**Finding the biaxial strain in the (0001) plane that gives Ti5Ga4 (P6_3/mcm) a chosen density**

We want the biaxial strain in the (0001) plane that brings the density of Ti5Ga4 (P6_3/mcm) to 6.217 g/cm³. A deviation of up to 0.010 g/cm³ is accepted. The runs use PBEsol, in the unnamed plane-wave code. We can only run the calculations at -2.4, -1.6, -0.8 and 0 %.

Run one, at -1.6 %, returns 6.295 g/cm³. So far the value is too high. Since stretching a crystal usually lowers its density, the search moves to 0 %. The result is 6.153 g/cm³.

A linear estimate from the last two points puts the target near -0.72 %. We run at -0.8 %, the closest setting on offer, and get 6.223 g/cm³. This meets the target of 6.217 g/cm³. We stop here.